Using GPAW with PBE, we searched for the biaxial strain in the (100) plane that brought the minimum direct gap of ZrGePb2N4 (Cm) to 2.07 eV, within a tolerance of 0.01 eV. Structural relaxation had been performed beforehand with PBEsol. Only the settings -3, -2, -1 and 0 % were available for the calculations.

The starting point was −2 %, with a result of 2.16 eV.

As the value lay above the target and its dependence on the setting was not yet known, a second point at −3 % was calculated. It gave 2.08 eV.

This value fell within the tolerance, so the search was concluded after two runs.